For NbO2 (rutile), the question is which pressure gives a lattice parameter a of 4.912 Å, with a tolerance of 0.003 Å. The runs use r2SCAN in VASP. Calculations are available only at 0, 3, 6, 9 and 12 GPa.

Starting at 0 GPa, the result is 4.942 Å.

The value found up to this point is too high. Pressure usually shortens the lattice parameters, so the search moves to 3 GPa, where the result is 4.926 Å.

A linear estimate from the two latest runs gives about 5.6 GPa. Running at 6 GPa, the closest available setting, yields 4.911 Å.

Since the value is now within the tolerance, no further runs are needed. The search took three runs in all.